## Which pressure gives CdPb4Te5 (C2/m) the wanted density

For CdPb4Te5 (C2/m), we vary the pressure and calculate the density with PBEsol in VASP 6.6.1 until it meets 8.40 g/cm³, within 0.04 g/cm³. The search is limited to the settings 0, 1.5, 3, 4.5 and 6 GPa.

A first run at 4.5 GPa returns 8.86 g/cm³.

The value so far is too high. Since pressure raises the density, the search moves to 3 GPa, which gives 8.65 g/cm³.

A straight line through the last two runs reaches the target at about 1.2 GPa. The nearest available setting is 1.5 GPa, which gives 8.42 g/cm³.

With the result inside the tolerance around the target of 8.40 g/cm³, the search finishes after three runs.